Finding the biaxial strain in the (010) plane that gives Mg6ZnCdO8 (P2/m) a chosen minimum direct gap

The question is what biaxial strain in the (010) plane brings the minimum direct gap of Mg6ZnCdO8 (P2/m) to 2.68 eV, give or take 0.01 eV. It is settled by PBEsol calculations in Quantum ESPRESSO. The available settings are 0, +0.5, +1 and +1.5 %, and no others.

A first run is made at 0 %. It gives 2.72 eV. Since the first run sat at the edge of the available settings and its value was too high, the remaining settings all lie on one side. Of these, +1 % is tried next and gives 2.62 eV. Drawing a straight line through the last two results puts the target near +0.40 %. At +0.5 %, the nearest available, the value is 2.68 eV. That meets the target of 2.68 eV within the tolerance, so no further runs are needed.